We search for the biaxial strain in the (001) plane at which the volume per atom of Nb3W3C5 (Cm) equals 11.47 Å³ within 0.02 Å³, using r2SCAN in VASP 6.6.1. Runs can only be done at -1.6, -0.8, 0, +0.8 and +1.6 %. Nothing in between is available.

The search begins at 0 %, with a result of 11.69 Å³.

The value so far is too high. Since stretching a crystal usually gives it more volume, the next run moves to −0.8 %, which gives 11.58 Å³.

A straight line through the last two runs reaches the target at about −1.60 %. The nearest available setting is −1.6 %, which gives 11.47 Å³.

This lies within the tolerance, and the search ends.

Each run described in this section is given in the table, ordered by when it was made.

| strain (%) | volume per atom (Å³) |
|---|---|
| 0 | 11.69 |
| −0.8 | 11.58 |
| −1.6 | 11.47 |